Which of the crystals that contain sulfur has the wanted minimum direct gap

The question is which of these 13 crystals that contain sulfur has a minimum direct gap of 0.743 eV, within 0.100 eV. The minimum direct gap is calculated with r2SCAN+D3(BJ) in GPAW, one candidate at a time. These runs start from structures that had already been relaxed with PBE.

The table below gives the known mean atomic mass of each candidate.

<table>
<tr><th>candidate</th><th>structure</th><th>mean atomic mass (u)</th></tr>
<tr><td>CaMgS2</td><td>R-3m</td><td>32</td></tr>
<tr><td>CuBiSCl2</td><td>Cmcm</td><td>75</td></tr>
<tr><td>SrMgS2</td><td>R-3m</td><td>44</td></tr>
<tr><td>CsCu3S2</td><td>P-3m1</td><td>65</td></tr>
<tr><td>Ga2TeS2</td><td>I4_1md</td><td>66</td></tr>
<tr><td>Mg2Cd2TeS3</td><td>P3m1</td><td>62</td></tr>
<tr><td>Al2CS</td><td>R-3m</td><td>25</td></tr>
<tr><td>Ga2S3</td><td>R-3c</td><td>47</td></tr>
<tr><td>KNa2S3</td><td>Amm2</td><td>30</td></tr>
<tr><td>ZnCd3S4</td><td>P-43m</td><td>66</td></tr>
<tr><td>Cd4Te2SeS</td><td>Pm</td><td>102</td></tr>
<tr><td>As2TeS2</td><td>I4_1md</td><td>68</td></tr>
<tr><td>Mg2Zn2SeS3</td><td>Pm</td><td>44</td></tr>
</table>

For crystals that contain sulfur, earlier results link a higher mean atomic mass to a smaller minimum direct gap in most cases. This is used to pick the next candidate.

The search begins with Ga2S3, which gives 0.937 eV. To bring the value down, the next candidate has a higher mean atomic mass: Mg2Cd2TeS3 (62 u). The result is 0.786 eV. That is within the tolerance, so this crystal is the one being looked for.